Which of 9 sheets that contain tellurium has an electron affinity of 4.0 eV, within 0.1 eV? The electron affinity is calculated for one candidate at a time, with PBEsol+D3 in SIESTA. The geometries come from an earlier relaxation with PBE+D3(BJ). Earlier calculations give the band gap of each candidate. The table below lists them.

| candidate | form | band gap (eV) |
|---|---|---|
| In2Te5 | 2 layers | 0.85 |
| BiSb3Te6 | 2 layers | 0.45 |
| As2Te3 | 3 layers | 0.54 |
| BiSbTe3 | single layer | 0.89 |
| GaTe | single layer | 1.60 |
| BiSb5Te6Se3 | 2 layers | 0.42 |
| BiSb3Te4Se2 | single layer | 0.74 |
| BiSbTeSe2 | 2 layers | 0.69 |
| Bi2Sb2Te3Se3 | 2 layers | 0.37 |

The search was guided by earlier results for sheets that contain tellurium. In these, the electron affinity is mostly smaller where the band gap is larger.

The first calculation, for BiSb5Te6Se3, gives 4.4 eV. The result is above the target. So the next candidate has a larger band gap: In2Te5, at 0.85 eV. It gives 4.0 eV. This crystal is the one sought. The search needed two runs in total.